The aim is to find the share of Pt replaced by Cu that brings the entropy at 298 K of Pt (fcc) to 34.83 J/(K·mol of atoms) within 0.40 J/(K·mol of atoms). We calculate this with PET-OMAD-S in UPET. We compute this quantity only at 0, 25, 50, 75 and 100 %.

At 25 %, the calculation yields 37.77 J/(K·mol of atoms). The value exceeds the target. Since one run does not reveal the direction, we calculate a second point at 75 % and obtain 34.92 J/(K·mol of atoms). With this value inside the tolerance around the target of 34.83 J/(K·mol of atoms), the search concludes.